The question was at which biaxial strain in the (110) plane the mean nearest-neighbour distance of SnO2 (rutile) came to 2.038 Å, within 0.002 Å. This was answered by AM05 calculations in VASP. Runs were possible only at -2, -1, 0, +1 and +2 %.

The series began at 0 %, with a result of 2.072 Å. Result too high. Because stretching a crystal usually moves its atoms apart, the search moved to -1 %, which returned 2.055 Å. A linear estimate placed the target at about -2.0 %. The run was made at -2 % instead, as the nearest possible setting, and gave 2.039 Å. The result lay within the tolerance, so the search stopped there.